At which biaxial strain in the (10-10) plane does CaMg2Sb2 (P-3m1) reach a volume per atom of 27.44 Å³, within 0.07 Å³? I worked this out with PBEsol calculations in VASP. Keep in mind that the calculations can only be done at -1.2, 0, +1.2 and +2.4 %.

The run at 0 % came first, with 27.86 Å³.

With the current value too high, and given that stretching a crystal usually gives it more volume, the sensible next step was -1.2 %. It produced 27.41 Å³.

With that, the target of 27.44 Å³ is met within the tolerance, and the search is done.

For exactly 27.44 Å³, interpolating between the runs suggests roughly -1.12 %.